## Effective electron mass among crystals of space group P-3m1

The aim is to find, among 14 crystals of space group P-3m1, one with an effective electron mass of 0.97 mₑ within 0.03 mₑ. Candidates are calculated one after the other with PBE in VASP 6.6.1. Structural relaxation was done separately, with PBEsol, before these calculations.

The following table gives each candidate with its band gap, taken from earlier calculations.

| candidate | band gap (eV) |
|---|---|
| Cs2PdC2 | 1.65 |
| ZrHf2O6 | 3.60 |
| Ba3ZrHf2O9 | 3.44 |
| Rb2CuAsCl6 | 1.48 |
| Ba3Hf2TiO9 | 2.63 |
| Mg3SO2 | 0.52 |
| Rb2CuSbCl6 | 1.87 |
| Ba3TiSn2O9 | 2.66 |
| Rb2CuBiCl6 | 2.01 |
| Sc2AlN3 | 0.36 |
| ScInN2 | 0.71 |
| Hf2TiO6 | 1.87 |
| Sr5Ta2Nb2O15 | 3.18 |
| Sc2GaN3 | 0.78 |

Earlier results for crystals of space group P-3m1 show that those with a larger band gap mostly have a larger effective electron mass. This trend guides the choice of candidates. For the first candidate, Ba3TiSn2O9, the effective electron mass comes out as 0.35 mₑ. This is too low, so a crystal with a larger band gap is next: ZrHf2O6, with a band gap of 3.60 eV. It gives 0.97 mₑ. This crystal satisfies the tolerance and is the one looked for, and the search concludes after two runs.